# Exercise: screening crystals that contain aluminium by maximum zone-centre phonon frequency without LO shift

We look for a crystal with a maximum zone-centre phonon frequency without LO shift of 621 cm⁻¹, give or take 20 cm⁻¹, among 9 crystals that contain aluminium. The calculations use PET-OMat-S in UPET and are done for one candidate at a time. Before the search, we gather the volume per atom of each candidate from earlier calculations into a table.

```
candidate   structure  volume per atom (Å³)
Al4NiCu          Cmmm                 15.61
Al4RhIr3        Im-3m                 13.65
Al6CoPtRu4     P4/mmm                 13.43
AlGaSbN           R3m                 18.38
NbCrAlC         P-6m2                 13.13
TaAlRu2       Heusler                 14.78
Sc2Al3BN6          Cm                 10.87
Al3As3N8           Pm                 12.08
Nb3AlN4         P-6m2                 10.64
```

We can be guided by a trend seen before in crystals that contain aluminium: those with a larger volume per atom mostly have a lower maximum zone-centre phonon frequency without LO shift.

1. The first candidate is TaAlRu2, and its maximum zone-centre phonon frequency without LO shift comes out as 294 cm⁻¹.
2. The result is below the target. The next candidate should have a smaller volume per atom, so we take Al3As3N8 (12.08 Å³) and obtain 944 cm⁻¹.
3. Drawing a straight line through the last two points, we expect the target near a volume per atom of 13.42 Å³. The closest remaining candidate is Al6CoPtRu4, at 13.43 Å³, which yields 360 cm⁻¹.
4. A straight line through the last two results puts the target at a volume per atom of about 12.83 Å³. Of the remaining crystals, NbCrAlC comes nearest (13.13 Å³), and it gives 622 cm⁻¹.

The result fits the target of 621 cm⁻¹, so this is the crystal we wanted. In all, the search took four runs.